The question was which of 11 germanium-doped crystals has a maximum gap near the Fermi level of 2.63 eV, within 0.10 eV. I calculated the maximum gap near the Fermi level one candidate at a time with PBEsol in the unnamed code.

For each candidate, the distance to the site's neighbours is known from previous calculations:

```
candidate  crystal structure                      defect  mean distance to neighbours (Å)
Sr3SiO                  Pnma  Ge-doped, cell of 40 atoms                             3.34
MgGa2SiN4              I-42m  Ge-doped, cell of 40 atoms                             1.91
Al5SbAs3P                R3m  Ge-doped, cell of 40 atoms                             2.44
Ba3Nb2O8                R-3m  Ge-doped, cell of 26 atoms                             1.77
TaNbAl2O8                 Cm  Ge-doped, cell of 36 atoms                             1.91
Al3Ga2As5                R3m  Ge-doped, cell of 30 atoms                             2.50
BaTiO3                  P4mm  Ge-doped, cell of 30 atoms                             2.39
YGaO3                 P6_3cm  Ge-doped, cell of 30 atoms                             1.94
In2Si2O7                C2/m  Ge-doped, cell of 33 atoms                             2.10
Al7GaP8                   Pm  Ge-doped, cell of 32 atoms                             2.44
GaBiTeO6                P312  Ge-doped, cell of 54 atoms                             1.91
```

For germanium-doped crystals, previous results suggest that the distance to the site's neighbours and the maximum gap near the Fermi level mostly move in opposite directions. Candidates with a larger distance to the site's neighbours should therefore have a smaller maximum gap near the Fermi level, and I chose on that basis.

First up was Ge-doped Al3Ga2As5, with a result of 0.42 eV. The value was below the target. Going to a smaller distance to the site's neighbours meant Ge-doped Ba3Nb2O8, at 1.77 Å, which gave 4.45 eV. A linear estimate from the last two results gives a distance to the site's neighbours of about 2.10 Å. The nearest candidate still left was Ge-doped In2Si2O7 (2.10 Å), which gave 2.02 eV. Going by a straight line through the last two results, a distance to the site's neighbours of about 2.02 Å should hit the target. That made Ge-doped YGaO3, with 1.94 Å, the next choice, and it gave 2.67 eV. That puts it within the tolerance, so I stopped the search with this crystal.